Of 11 crystals that contain phosphorus, I want the one whose band gap is 2.08 eV, within 0.05 eV. Calculations with WC in Quantum ESPRESSO are done for one candidate at a time. The crystal structures had been relaxed with PBEsol before these calculations. The following table gives the known mean atomic mass for every candidate.

| candidate | structure | mean atomic mass (u) |
|---|---|---|
| Rb2K2ZnP2 | R3m | 53.8 |
| Al3As2P | Cc | 43.6 |
| NbP | I4_1md | 61.9 |
| Cu3AsP | Pmm2 | 59.3 |
| Sr4Mg2P3Cl3 | C2/m | 49.9 |
| LiMnPO4 | Pnma | 22.4 |
| InP | zinc blende | 72.9 |
| Al2AsP | P-4m2 | 40.0 |
| Ga2AsP | P-4m2 | 61.3 |
| Ga3Sb2P | P3m1 | 80.6 |
| MnAuP | P-62m | 94.3 |

The choice is guided by earlier results for crystals that contain phosphorus. In these, crystals with a higher mean atomic mass mostly have a smaller band gap. The calculation for MnAuP, the first candidate, gives 0.00 eV. That is too low, so the next candidate should have a lower mean atomic mass: Al2AsP, with 40.0 u. It gives 1.31 eV. Since the value is too low, a lower mean atomic mass is needed. LiMnPO4 has 22.4 u and gives 2.06 eV. That matches the target of 2.08 eV, and the search stops after three runs.